Using HSE06@PBE in GPAW, we calculate the ionisation energy of 13 films with (110) faces one by one until a value of 9.84 eV, within 0.10 eV, is found. Structural relaxation had been carried out with r2SCAN before the present calculations.

Earlier calculations provide the band gap of each candidate, listed as follows.

```
candidate     crystal structure    film  band gap (eV)
Rb2ICl(110)              P4/mmm   5.8 Å          4.645
Cd2TeSe(110)             Pmn2_1   8.0 Å          1.725
BeS(110)            zinc blende  20.7 Å          3.846
SrF2(110)              fluorite   4.1 Å          7.766
KCl(110)              rock salt  11.0 Å          5.593
TlI(110)              CsCl type   8.9 Å          2.313
LiGaSe2(110)              I-42d   6.2 Å          3.331
Sr2SeS(110)              P4/mmm  15.5 Å          3.390
ZnSiP2(110)               I-42d   5.7 Å          0.906
Rb2SiF6(110)              Fm-3m  11.9 Å          8.713
Pb2TeSe(110)               P4mm   6.3 Å          1.468
Li2SiO3(110)             Cmc2_1   4.7 Å          5.442
LuPO4(110)             I4_1/amd   4.8 Å          6.103
```

Earlier results for films with (110) faces link a larger band gap to a higher ionisation energy in most cases, and the candidates are chosen accordingly.

1. The first candidate is Rb2ICl(110), with a calculated ionisation energy of 6.06 eV.
2. Being below the target, the result calls for a larger band gap. The next candidate, Rb2SiF6(110) at 8.713 eV, gives 9.86 eV.

This crystal meets the target, and no further candidates are examined.